We search for the biaxial strain in the (0001) plane that brings the maximum zone-centre phonon frequency without LO shift of SiC (P6_3mc) to 915 cm⁻¹ ± 1 cm⁻¹, using PBEsol in the unnamed plane-wave code. The accessible settings are limited to 0, +1, +2 and +3 %.

Starting from 0 % gives 943 cm⁻¹. Since the first run, at the extreme setting, came out too high, the search can only move in one direction. +2 % comes next and gives 924 cm⁻¹. By a linear estimate, the target lies at about +2.9 %. The next run uses +3 %, the nearest available, and gives 916 cm⁻¹. The tolerance is met, and the search concludes.